## The density of Pt (fcc) as a function of share of Pt replaced by Pd, and where it meets the target

To see at which share of Pt replaced by Pd Pt (fcc) attains a density of 14.8 g/cm³, within 0.5 g/cm³, we run a sequence of calculations with EAM in LAMMPS 22 Jul 2025. We should keep in mind that runs can only be made at the following settings: 0, 37.5, 50, 75 and 100 %.

A first run at 50 % yields 17.0 g/cm³.
The value is above the target. With a single point the direction is not yet known, so a second run follows at 37.5 %. It gives 18.1 g/cm³.
Treating the last two runs as lying on a straight line, the target falls at about 75 %. At 75 %, the nearest available setting, we find 14.6 g/cm³.
That meets the tolerance, and we can stop after three runs.